### Determination of the biaxial strain in the (0001) plane at which Ti2AlCuO6 (R3) attains a target volume per atom

The aim was to find the biaxial strain in the (0001) plane for which the volume per atom of Ti2AlCuO6 (R3) equals 9.54 Å³ to within 0.01 Å³. To this end, PBEsol calculations were run with the unnamed code. The accessible settings are restricted to -2.25, -1.5, -0.75 and 0 %, and no runs are possible at any other value.

A first calculation was made at -0.75 %, yielding 9.62 Å³. A value that is too high has been obtained up to this point. Since stretching a crystal usually gives it more volume, the setting -1.5 % is selected next, and the result is 9.54 Å³. The target of 9.54 Å³ is thus met within the tolerance, and the search is ended after two runs.